### Finding the strain along [11-20] under uniaxial stress that gives ZnSe (P6_3mc) the wanted minimum direct gap

We want the strain along [11-20] under uniaxial stress that brings the minimum direct gap of ZnSe (P6_3mc) to 1.164 eV, allowing 0.005 eV either way. Calculations with LDA in GPAW 26.7.0 settle this. The geometries come from an earlier relaxation with PBEsol. The settings we can compute are limited to -2.4, -1.6, -0.8 and 0 %.

Our first run is at 0 % and gives 1.173 eV. A first run at the outermost setting gave a value that was too high. The only way to go from there is toward the other end, so we tried −0.8 % next and got 1.148 eV. The target of 1.164 eV lies between the results for −0.8 % and 0 %, which are neighbouring settings, but neither is within the tolerance. The closer one is 0 %, with 1.173 eV. A straight line between the two results reaches the target at about −0.29 %.